Problem: at which pressure does the lattice parameter c of LiBr (wurtzite) reach 6.361 Å, within 0.020 Å? We answer this with r2SCAN calculations in GPAW 26.7.0. Calculations are available only at the following settings: 0, 1.5, 3 and 4.5 GPa.

We begin at 0 GPa and obtain 6.711 Å. So far the result is too high. We know that pressure usually shortens the lattice parameters. Following that, the next run uses 1.5 GPa and yields 6.568 Å. A straight line through the last two runs reaches the target at about 3.7 GPa. The nearest available setting is 3 GPa, which gives 6.457 Å. Fitting a straight line to the last two results puts the target at roughly 4.3 GPa. Running at 4.5 GPa, the nearest setting, gives 6.364 Å. Here the result meets the target within the tolerance, and the search is complete after four runs.